At which strain along [0001] under uniaxial stress does the density of MgZnSe2 (P3m1) come to 4.174 g/cm³, within 0.005 g/cm³? We answered this with PET-MAD-S 1.6+D3(BJ) calculations in UPET. Only 0, +1.5, +3 and +4.5 % are available as settings for the runs.

At 0 %, the result is 4.269 g/cm³. It is known that stretching a crystal usually lowers its density. The result so far was too high, so the next setting was +1.5 %. This gave 4.237 g/cm³. A straight line through the last two runs points to about +4.5 %. The run at +4.5 %, the nearest setting, gives 4.172 g/cm³. The search stops here, since the result matches 4.174 g/cm³ within the tolerance.